Determination of the biaxial strain in the (001) plane that yields a target phonon-limited hole mobility at 300 K in the strained plane in AlGa2BN4 (P-42m)

We determine the biaxial strain in the (001) plane at which the phonon-limited hole mobility at 300 K in the strained plane of AlGa2BN4 (P-42m) reaches 71.21 cm²/(V s) to within 0.90 cm²/(V s), using PBEsol calculations performed with Quantum ESPRESSO. Mobilities combine HSE06 bands (VASP) with GGA electron–phonon couplings (Quantum ESPRESSO). The available runs are restricted to settings of 0, +0.75, +1.5 and +2.25 %.

At 0 %, the first result is 76.05 cm²/(V s). A result that is too high at the outermost setting leaves only one direction open. The subsequent run therefore used +0.75 %, for which the value was 71.38 cm²/(V s). With this result inside the tolerance, the search is complete after two runs in total.